## Dependence of the band gap of WTeSe (single layer) on biaxial strain in its plane, with a search for a set value

At which biaxial strain in its plane the band gap of WTeSe (single layer) reaches 0.551 eV, within 0.040 eV, is determined below by a series of PBEsol calculations in FLEUR MaX-R8.1. Geometries were taken from a prior relaxation with r2SCAN. The available runs are restricted to the settings 0, +1.2, +2.4 and +4.8 %.

A first calculation at +2.4 % gives 0.970 eV. This is above the target, and a single run does not show in which direction to move. A second run is therefore made at 0 %. It gives 1.319 eV. A linear estimate from the last two runs places the target near +5.3 %. The closest setting available, +4.8 %, yields 0.574 eV. The value is within the tolerance of the target, so the search stops here, after three runs in total.